Let's find which of 12 crystals of space group P-3m1 reaches a maximum zone-centre phonon frequency without LO shift of 456.6 cm⁻¹, within 20.0 cm⁻¹. The maximum zone-centre phonon frequency without LO shift of each candidate comes from r2SCAN in VASP 6.6.1, one at a time.

We can start from what earlier calculations tell us, namely the volume per atom of each candidate:

```json
[
  {"candidate": "SiSn", "volume per atom (Å³)": 27.13},
  {"candidate": "BaCd2As2", "volume per atom (Å³)": 27.75},
  {"candidate": "GaInAg2O4", "volume per atom (Å³)": 13.38},
  {"candidate": "Gd2SeO2", "volume per atom (Å³)": 18.04},
  {"candidate": "MgSn2Se2S", "volume per atom (Å³)": 24.32},
  {"candidate": "SrCd2As2", "volume per atom (Å³)": 25.96},
  {"candidate": "Sc2AlN3", "volume per atom (Å³)": 10.39},
  {"candidate": "Pb3SeS2", "volume per atom (Å³)": 27.57},
  {"candidate": "BaSr2O3", "volume per atom (Å³)": 18.54},
  {"candidate": "CaCd2As2", "volume per atom (Å³)": 24.28},
  {"candidate": "CaCd2Sb2", "volume per atom (Å³)": 29.01},
  {"candidate": "Y3Sc2InN6", "volume per atom (Å³)": 13.24}
]
```

The choice is guided by earlier results for crystals of space group P-3m1, in which a larger volume per atom mostly came with a lower maximum zone-centre phonon frequency without LO shift. First we calculate BaCd2As2. The result is 163.4 cm⁻¹. The value is below the target, so we move to BaSr2O3, with its smaller volume per atom of 18.54 Å³. It gives 432.4 cm⁻¹. Fitting a straight line through the last two results gives a volume per atom near 17.71 Å³. We pick Gd2SeO2, at 18.04 Å³, the nearest one left, and get 439.9 cm⁻¹. That meets the target of 456.6 cm⁻¹ within the tolerance, so this crystal is the answer. The search took three runs.